The task is to tune the strain along [100] under uniaxial stress for Si2GeSnO8 (Immm) until its volume per atom is 9.246 Å³, give or take 0.006 Å³. Each run is a PBEsol calculation in VASP. Only -2, -1, 0, +1 and +2 % can be used as settings.

We start at 0 %. The result is 9.307 Å³. We try -2 % next, because the value is too high and stretching a crystal usually gives it more volume. The run gives 9.243 Å³. The tolerance is met, and no further run is needed.